The target was a mean nearest-neighbour distance of 2.7034 Å for PtIrW2 (Pmm2), within 0.0020 Å, reached by varying the biaxial strain in the (100) plane. The calculations used PET-MAD-S 1.6 in UPET 0.3.1. Runs were possible only at -2.25, -1.5, -0.75 and 0 %.

At 0 %, the first run gave 2.7383 Å. It is known that stretching a crystal usually moves its atoms apart. Because the current value was too high, -1.5 % was chosen next. It gave 2.7140 Å. The last two results, joined by a straight line, pointed to about -2.15 %. The nearest setting was -2.25 %, which gave 2.7021 Å. As this lay within the tolerance, the search stopped here, having used three runs.